We search for the biaxial strain in its plane that brings the film height of WMoO6 (single layer) to 6.261 Å ± 0.008 Å, using HSE12s in VASP. Calculations are available only at -0.8, 0, +0.8 and +1.6 %.

Starting from +1.6 % gives 6.153 Å. Since the first run, at the extreme setting, came out too low, the search can only move in one direction. 0 % comes next and gives 6.265 Å. This is within the tolerance, so the search ends after two runs.